Search over biaxial strain in the (001) plane for a chosen in-plane stress of Ti3Ir2W3 (Pmm2)

This search looks for the biaxial strain in the (001) plane at which the in-plane stress of Ti3Ir2W3 (Pmm2) equals 9.048 GPa within 1.000 GPa. Each run is a MACE-MPA-0 calculation in MACE. Calculations can be run at -2.4, -1.2, +1.2 and +2.4 %, but not at values in between or beyond these.

At -2.4 %, the first calculation yields -13.532 GPa. So far the result has been too low. More stretching needs more tensile stress, which is why I chose +1.2 % for the next run. The result was 4.903 GPa. The straight line through the last two results crosses the target at about +2.0 %. At the nearest setting, +2.4 %, I get 8.854 GPa. The value is within the tolerance, which completes the search in three runs.